We look for the share of Zn replaced by Mg at which ZnSiN2 (Pna2_1) has a lattice parameter b of 6.3787 Å, within 0.0070 Å. The runs use MACE-MPA-0 in MACE. The calculations are restricted to the settings 0, 25, 50, 75 and 100 %.

A first calculation at 0 % returns 6.3406 Å.
The first run lies at a limit of the range, and its result is too low. Only one direction is left. The run at 25 % gives 6.3785 Å.
The result lies within the tolerance, and the search stops here, after two runs.